Among 12 crystals of space group P-1, which one has a band gap of 0.84 eV, within 0.10 eV? We calculate the band gap one candidate at a time with PBEsol in VASP. To start with, this is the volume per atom of each candidate from earlier calculations:

| candidate | volume per atom (Å³) |
|---|---|
| AgAu4 | 16.910 |
| Li9Al4 | 16.313 |
| AlAuPt2F12 | 13.332 |
| MgGe2O5 | 10.171 |
| LiMnO2 | 9.010 |
| ZrHfGe2O8 | 10.920 |
| HfTiSn2O8 | 11.796 |
| AlCuPt2F12 | 12.415 |
| Ca2MgSb2H4O10 | 11.446 |
| AlAgPt2F12 | 13.269 |
| V2AlGaO8 | 9.454 |
| Ta4S5O5 | 23.264 |

Earlier results for crystals of space group P-1 show that a larger volume per atom mostly goes with a smaller band gap, and we use that to pick the next candidate. Our first pick is Li9Al4. It comes out at 0.00 eV. Since that is too low, AlAgPt2F12, with a smaller volume per atom of 13.269 Å³, is next. Result: 1.41 eV. A straight line through the last two results puts the target at a volume per atom of about 14.500 Å³. Among the candidates left, AlAuPt2F12 comes nearest with 13.332 Å³, and it gives 0.89 eV. That matches the target of 0.84 eV, so this is the crystal the search was after.